# Search among sheets that contain tellurium for a target interlayer binding energy

Target: interlayer binding energy of 0.2392 J/m² (tolerance 0.0060 J/m²). Candidates: 9 sheets that contain tellurium. Method: rev-vdW-DF2, VASP, one candidate per run. The layer spacing of each candidate is known from earlier calculations:

<table>
<tr><th>candidate</th><th>form</th><th>layer spacing (Å)</th></tr>
<tr><td>PbSb2Te4</td><td>parallel, Te over a deeper Te</td><td>13.974</td></tr>
<tr><td>HfTeSe</td><td>turned 180°, Se over Hf</td><td>6.562</td></tr>
<tr><td>SnSb2Te4</td><td>turned 180°, Te over Te</td><td>15.063</td></tr>
<tr><td>CdSiTe2Se</td><td>turned 180°, Te over Te</td><td>10.921</td></tr>
<tr><td>GeSb2Te4</td><td>turned 180°, Te over a deeper Te</td><td>14.100</td></tr>
<tr><td>VTe2</td><td>parallel, Te over a hollow</td><td>6.778</td></tr>
<tr><td>WTeS</td><td>turned 180°, S over W</td><td>6.634</td></tr>
<tr><td>Cr2TeSe2</td><td>parallel, Te over a deeper Se</td><td>9.190</td></tr>
<tr><td>GeBi2Te3Se</td><td>parallel, Te over Bi</td><td>14.218</td></tr>
</table>

Earlier results for sheets that contain tellurium show that those with a larger layer spacing mostly have a lower interlayer binding energy. This guides the choice of candidates.

First calculated: Cr2TeSe2, with an interlayer binding energy of 0.3778 J/m². Since the value is above the target, SnSb2Te4 is chosen for its larger layer spacing (15.063 Å). Result: 0.1845 J/m². Fitting a straight line to the last two points gives a layer spacing of about 13.401 Å. PbSb2Te4, at 13.974 Å, is the nearest match left. It yields 0.3528 J/m². A straight line through the last two results puts the target at a layer spacing of about 14.709 Å. Of the candidates left, GeBi2Te3Se comes nearest, at 14.218 Å, and it gives 0.3037 J/m². The search ended without a match. Based on the results so far and the rule that guided the search, the wanted crystal should have a layer spacing between 14.218 Å and 15.063 Å. None of the untried candidates lies in that range. The closest result was that of SnSb2Te4, at 0.1845 J/m².